The task is to pick from 11 crystals of three elements the one whose volume per atom comes within 0.6 Å³ of 20.2 Å³. Calculations with r2SCAN+D3(BJ) in GPAW 26.7.0 are run for one candidate at a time.

Before any calculation, the mean atomic mass of all candidates is known. It is listed below.

| candidate | structure | mean atomic mass (u) |
|---|---|---|
| TaPI | P-6m2 | 112.9 |
| Hf2CS2 | I4/mmm | 86.6 |
| TaWS4 | P-3m1 | 82.2 |
| SnPbI6 | R3 | 135.9 |
| ReMoTe4 | P2_1/m | 132.1 |
| BiSCl | Pnma | 92.2 |
| MgHfO3 | P4mm | 50.2 |
| GaIn5Se6 | Cm | 93.1 |
| AlGa3P4 | P-43m | 45.0 |
| Si3GeS8 | I-42m | 34.4 |
| GaB3P4 | P-43m | 28.3 |

Among crystals of three elements, earlier results show that a higher mean atomic mass mostly goes with a larger volume per atom. This trend helps us decide which candidate to try next.

The search opens with TaWS4, whose volume per atom is 18.7 Å³.

That falls short, so we pick a candidate with a higher mean atomic mass, namely BiSCl (92.2 u), which yields 25.7 Å³.

The straight line through the two latest results meets the target at a mean atomic mass of about 84.3 u. Among the remaining crystals Hf2CS2, with 86.6 u, is closest, and its result is 20.4 Å³.

This crystal is therefore the one we were looking for.